# Screening crystals of space group P2_1/c that contain sulfur for a chosen Debye temperature

Among 10 crystals of space group P2_1/c that contain sulfur, we look for a Debye temperature of 290.1 K within 10.0 K. Candidates are run one after another, with PET-OMAD-S in UPET. The mean atomic mass of each candidate is already known:

```
candidate  mean atomic mass (u)
Ca2ZrSnS6                 48.25
RuAsS                     69.35
MgBeS4                    26.93
PdSeS                     72.48
FeAsS                     54.28
TaInSe2S2                 86.31
Pt5S4                    122.63
OsAsS                     99.07
ZrS2                      51.78
HfS2                      80.87
```

Earlier results show a trend for crystals of space group P2_1/c that contain sulfur. A higher mean atomic mass usually comes with a lower Debye temperature. We choose candidates with this in mind.

1. We start with ZrS2, which gives 351.0 K.
2. The value is above the target. We move to a higher mean atomic mass and try RuAsS (69.35 u), which gives 489.8 K.
3. This breaks the rule of thumb: RuAsS lands further from the target. The mean atomic mass is only a rough guide. The search goes on. Since the result is too high, the next candidate has a higher mean atomic mass: Pt5S4, at 122.63 u, giving 287.0 K.

This is the crystal we wanted. We stop here.